The question here is simple: which biaxial strain in the (001) plane gives Al4CoRh2Ru (P4mm) a volume per atom of 12.66 Å³, to within 0.02 Å³? We answer it step by step with r2SCAN calculations in VASP 6.6.1. We are limited to a fixed set of settings here, namely -2.25, -1.5, -0.75 and 0 %, so no other values can be chosen.

We begin at −1.5 %, which gives 12.54 Å³. With the value currently too low, we can use the fact that stretching a crystal usually gives it more volume. This points us to −0.75 %, which gives 12.66 Å³. This is near enough to 12.66 Å³, so we stop after two runs.